One of 13 films with (11-20) faces is to be identified whose ionisation energy comes to 5.59 eV, within 0.06 eV. The candidates are calculated in turn with PBE in VASP. The band gap of each candidate is known from earlier calculations and is listed in the following table.

```
candidate          crystal structure   film  band gap (eV)
Pb3Se2S(11-20)                 P-3m1  4.3 Å          1.639
SiPb(11-20)                 wurtzite  4.4 Å          0.452
Zn5TeSe2S2(11-20)                R3m  4.0 Å          2.662
In2SbP(11-20)                    R3m  4.4 Å          1.453
Pb2TeSe(11-20)                  R-3m  9.0 Å          1.047
CuCl(11-20)                 wurtzite  7.7 Å          1.442
MgZn4SeS4(11-20)                 R3m  3.9 Å          2.991
Zn2CdSe3(11-20)                 P3m1  4.2 Å          2.159
CuAgBr2(11-20)                   R3m  6.3 Å          1.704
ZnAlInO4(11-20)                  R3m  4.9 Å          1.229
GaInTe2(11-20)                  R-3m  4.3 Å          0.607
Ca2ClF3(11-20)                   R3m  3.9 Å          5.291
Al2PN(11-20)                     R3m  7.0 Å          1.355
```

In earlier results for films with (11-20) faces, the band gap and the ionisation energy mostly rise together, a larger band gap corresponding to a higher ionisation energy. This trend directs the search.

For Pb2TeSe(11-20), the first candidate, the calculation gives 4.79 eV. Too low a result calls for a larger band gap. The candidate Zn2CdSe3(11-20), at 2.159 eV, gives 5.83 eV. The last two results, connected by a straight line, point to a band gap of about 1.902 eV. The next candidate is therefore CuAgBr2(11-20), whose band gap of 1.704 eV is closest. Its result is 5.60 eV. This crystal is therefore the one sought, and the search ends.